## Finding the biaxial strain in the (001) plane that gives GePb5O8 (P-1) a chosen band gap

The aim is to find the biaxial strain in the (001) plane at which the band gap of GePb5O8 (P-1) reaches 2.22 eV, within 0.01 eV. Calculations with rev-vdW-DF2 in VASP 6.6.1 answer this. The calculations are available only at the following settings: -2, -1, 0, +1 and +2 %.

The first run, at 0 %, gives 2.09 eV. Since the value is too low and one run gives no direction, the next run is at -1 %. It yields 2.16 eV. The last two runs suggest, by a linear estimate, a setting of about -1.9 %. The closest available one is -2 %. It gives 2.22 eV. The result meets the target of 2.22 eV within the tolerance. No further run is needed, and the search ends after three runs.